## Matching a target volume per atom within crystals of space group P-3m1

Task: among 11 crystals of space group P-3m1, find one with a volume per atom of 21.932 Å³, within 0.300 Å³. I compute one candidate at a time, using revPBE in SIESTA. The mean atomic mass is known in advance for all candidates:

| candidate | mean atomic mass (u) |
|---|---|
| Sr3Hf2TiO9 | 54 |
| CoCu2 | 62 |
| Al3Ni2 | 40 |
| YSc2N3 | 37 |
| Al2Ni | 38 |
| MgTl2C2 | 91 |
| Sr3Hf2TaO9 | 63 |
| Al2Ru | 52 |
| MgAl2C2 | 20 |
| CuAu2Pd3Sn6 | 124 |
| Sr3Hf2NbO9 | 57 |

My choice follows earlier results for crystals of space group P-3m1, in which the volume per atom is mostly larger where the mean atomic mass is higher.

I start with CoCu2. Its volume per atom comes out at 11.912 Å³. That is below the target. Next is CuAu2Pd3Sn6, with a higher mean atomic mass of 124 u. Result: 22.052 Å³. This crystal fits, which ends the search.